Calculations with PBEsol in VASP are made, one candidate after another, to find which of 12 crystals of space group Pna2_1 reaches a formation energy of -2.8702 eV/atom within 0.0800 eV/atom.

The mean nearest-neighbour distance of each candidate, known from earlier calculations, is listed in the table below.

| candidate | mean nearest-neighbour distance (Å) |
|---|---|
| MgZnO2 | 1.97 |
| MgSiAs2 | 2.41 |
| CdP2 | 2.29 |
| ZnSnN2 | 2.04 |
| LiGaS2 | 2.30 |
| BeSiN2 | 1.75 |
| LiGaO2 | 1.88 |
| SiO2 | 1.62 |
| ZnCl2 | 2.26 |
| ZnGeN2 | 1.90 |
| LiGaSe2 | 2.43 |
| InAgS2 | 2.48 |

Earlier results for crystals of space group Pna2_1 show that those with a larger mean nearest-neighbour distance mostly have a higher formation energy. This guides the choice of candidates.

LiGaSe2 is calculated first and gives -0.8829 eV/atom. Since the value is too high, BeSiN2 is calculated next, its mean nearest-neighbour distance (1.75 Å) being smaller. The result is -1.3740 eV/atom. Being too high, this result points to a crystal with a smaller mean nearest-neighbour distance. The choice falls on SiO2 (1.62 Å), which yields -2.8850 eV/atom. Since this result is within the tolerance, the crystal in question is the one looked for.